Of 10 crystals that contain scandium, which reaches a band gap of 1.002 eV, within 0.100 eV? Calculations with PBEsol in the unnamed code answer this, one candidate at a time.

Values of the mean nearest-neighbour distance, taken from earlier calculations, are listed for all candidates.

```
candidate          mean nearest-neighbour distance (Å)
ScCuTe2 (I-42d)                                  2.624
ScP (P6_3/mmc)                                   2.629
Sc2Sn2O7 (C2/m)                                  1.971
La5ScO9 (Cm)                                     2.251
MgScCu2 (Heusler)                                2.731
Sc2AlGaO6 (P-6m2)                                1.937
ScZn2Ge (P4/mmm)                                 2.768
ScAl2InN4 (I-4)                                  1.958
Sc3AlN4 (P-43m)                                  1.996
ScGaO3 (P6_3/mmc)                                1.966
```

For crystals that contain scandium, earlier results link a larger mean nearest-neighbour distance to a smaller band gap in most cases. The choice follows this rule. Starting with MgScCu2 gives a band gap of 0.000 eV. The value falls short of the target, so the next candidate has a smaller mean nearest-neighbour distance. ScP, at 2.629 Å, gives 0.000 eV. The value lies below the target, so La5ScO9 is chosen for its smaller mean nearest-neighbour distance, 2.251 Å. It yields 3.715 eV. The last two results, joined by a straight line, suggest a mean nearest-neighbour distance of about 2.527 Å. The nearest candidate still available is ScCuTe2 at 2.624 Å. It gives 0.950 eV. This is within the tolerance, and the search stops at this crystal after four runs.